Among 10 films that contain arsenic, we look for an electron affinity of 4.748 eV, to within 0.040 eV, running PBE in VASP 6.6.1 for one candidate after another.

The band gap of each candidate is known from earlier calculations, as listed below.

| candidate | crystal structure | film | band gap (eV) |
|---|---|---|---|
| Ga5Sb2As2P(100) | Imm2 | 8.3 Å | 0.9 |
| MgSiAs2(010) | Pna2_1 | 4.2 Å | 1.4 |
| Al3In2Sb4As(11-20) | R3m | 6.7 Å | 0.3 |
| Ga2BAs3(100) | Imm2 | 5.7 Å | 0.2 |
| In3SbAsN(11-20) | P3m1 | 6.3 Å | 0.3 |
| Al3Sb2As(11-20) | P3m1 | 6.4 Å | 0.2 |
| GaAlAs2(100) | P-4m2 | 18.3 Å | 0.9 |
| Al5AsP4(100) | I-4 | 8.8 Å | 0.6 |
| Ga2In3As3P2(11-20) | R3m | 6.3 Å | 0.6 |
| Ga4CdAs4Se(11-20) | R3m | 4.1 Å | 1.7 |

Earlier results for films that contain arsenic show that those with a larger band gap mostly have a smaller electron affinity. This guides the choice.

Starting with Al3In2Sb4As(11-20) gives 4.616 eV. Below target, so the search moves to a smaller band gap: Ga2BAs3(100) at 0.2 eV gives 4.774 eV. This is the crystal that was looked for. It meets 4.748 eV, and the search needed two runs.